Question: at which pressure does the lattice parameter a of TiSnS4 (P-3m1) reach 3.5160 Å, within 0.0020 Å? Calculations with PBE+D3(BJ) in VASP 6.6.1 answer it. Runs are available only at 0, 1, 2 and 3 GPa.

At 0 GPa, the first run gives 3.5303 Å. The value so far is too high. Since pressure usually shortens the lattice parameters, the next setting is 2 GPa. It gives 3.5031 Å. The last two runs, joined by a straight line, point to about 1.1 GPa. The closest available setting is 1 GPa, which gives 3.5162 Å. This is within the tolerance. The search ends.

The runs above are collected in the following table, oldest first.

```
pressure (GPa)   a (Å)
0               3.5303
2               3.5031
1               3.5162
```